The task is to find the pressure at which the linear thermal expansion coefficient at 300 K of ZnO (rock salt) reaches 9.8 ×10⁻⁶/K, within 0.8 ×10⁻⁶/K. We answer it with PET-OMAD-S calculations in UPET. Here the available settings are 0, 3, 6 and 12 GPa, and results exist for no others.

Starting at 0 GPa, the result is 17.9 ×10⁻⁶/K.

We started at one end of the available settings, and the value there is too high. Only the settings on the opposite side can help, so the next run uses 6 GPa and yields 11.1 ×10⁻⁶/K.

Since the last step helped without reaching the target, we continue in the same direction to 12 GPa. The result is 7.3 ×10⁻⁶/K.

No available setting meets the tolerance. The settings 6 GPa and 12 GPa are neighbours and their results bracket 9.8 ×10⁻⁶/K, but both miss it by too much. The best we can offer is 6 GPa, which gives 11.1 ×10⁻⁶/K, while linear interpolation between the two places the target at roughly 8.1 GPa.